Among 12 crystals that contain nitrogen, the workflow seeks one with a density within 0.2 g/cm³ of 3.9 g/cm³, calculating the density with PET-OMAD-S in UPET 0.3.1 for one candidate at a time.

The mean atomic mass is available for all candidates beforehand:

```
candidate        mean atomic mass (u)
ZrTaN (P4/nmm)                  95.39
InB3P2N2 (Cm)                   29.65
InAlN2 (Pmn2_1)                 42.45
Sc3TiN4 (Pm-3m)                 29.85
YGaN2 (I-42d)                   46.66
SiGe5N8 (I-4)                   35.95
ZrSi2N4 (Cc)                    29.06
Nb2CN (Pmmn)                    52.96
Al4As3N (P-43m)                 43.34
ScInAsN (P3m1)                  62.18
Hf5SiN8 (F-43m)                 73.76
ScAl2InN4 (Cm)                  33.72
```

Among crystals that contain nitrogen, earlier results show that a higher mean atomic mass mostly goes with a higher density. This guides the choice of candidates. ZrTaN comes first and gives 10.9 g/cm³. This is too high, so the next candidate has a lower mean atomic mass: SiGe5N8, with 35.95 u. It gives 5.4 g/cm³. Too high. A candidate with a lower mean atomic mass is next, InB3P2N2 (29.65 u), which gives 3.8 g/cm³. This is the crystal being looked for. The search ends after three runs.